A search among crystals that contain hafnium for a chosen band gap

The task is to identify, from 8 crystals that contain hafnium, a crystal whose band gap equals 3.046 eV within 0.200 eV. I proceed candidate by candidate, calculating the band gap with RPBE in VASP. The crystal structures used here had previously been relaxed with PBE.

The candidates and their known mean atomic masses are as follows.

| candidate | structure | mean atomic mass (u) |
|---|---|---|
| HfNbAlC | P-3m1 | 78 |
| ZrHfO4 | Pc | 56 |
| ZrHf3O8 | P-4m2 | 63 |
| HfNiGe2 | Pmc2_1 | 96 |
| HfNbAlC | P-6m2 | 78 |
| Ca2HfSnO6 | Amm2 | 47 |
| ZrHfCN | P4/mmm | 74 |
| ZrHfSiGeO8 | I-4m2 | 42 |

In earlier results for crystals that contain hafnium, the mean atomic mass and the band gap have mostly moved in opposite directions, a higher mean atomic mass going with a smaller band gap. I follow this trend in picking the next candidate.

The search starts with HfNiGe2. Its band gap is 0.000 eV.

Too low. The next choice is therefore ZrHfCN, with a lower mean atomic mass of 74 u. Its result is 0.000 eV.

Since the value falls short of the target, the next candidate should have a lower mean atomic mass. I chose Ca2HfSnO6 (47 u) and obtained 3.132 eV.

That matches the target of 3.046 eV, and the search among the crystals is complete.